The minimum direct gap of AlN (wurtzite) depends on the biaxial strain in the (0001) plane. Target: 5.51 eV, tolerance 0.03 eV. Each run is an LAK calculation in VASP. The run grid is fixed at -1.5, -0.75, 0, +0.75 and +1.5 %. Points between these settings cannot be run.

Start at 0 %. Result: 5.36 eV. The value is below target. To find the direction, we run at +0.75 %. Result: 5.19 eV. A linear estimate puts the target near -0.66 %. The run at -0.75 %, the nearest available, gives 5.52 eV. This is within the tolerance. The search ends after three runs.